Finding the share of Se replaced by Te that sets the transverse speed of sound of Cd2SeS (P3m1)

Which share of Se replaced by Te brings the transverse speed of sound of Cd2SeS (P3m1) to 1.694 km/s? We accept results within 0.007 km/s. Each run is done with the unnamed code at the PBE level. Runs can be done at 0, 33.3, 66.7 and 100 % and nowhere else. Any answer has to come from one of these settings.

Starting point: 100 %. This gives 1.630 km/s.

Run one sat at the edge of the available settings. The value it gave was too low. So the search can only move one way from here. Next up is 66.7 %, which gives 1.698 km/s.

The result falls within the tolerance. The search is done, with two runs in total.

If exactly 1.694 km/s is needed, interpolation points to about 68.7 %.